I search for the biaxial strain in the (100) plane that brings the mean nearest-neighbour distance of GeSe (rock salt) to 2.8678 Å ± 0.0020 Å, calculating with optB88-vdW in CP2K. I can run calculations only at the following settings: -0.8, 0, +0.8 and +1.6 %.

Run one, at 0 %: 2.8624 Å. So far the result is too low. Because stretching a crystal usually moves its atoms apart, the next run used +0.8 %. It gives 2.8678 Å. The value is close enough to 2.8678 Å, so I end the search after two runs.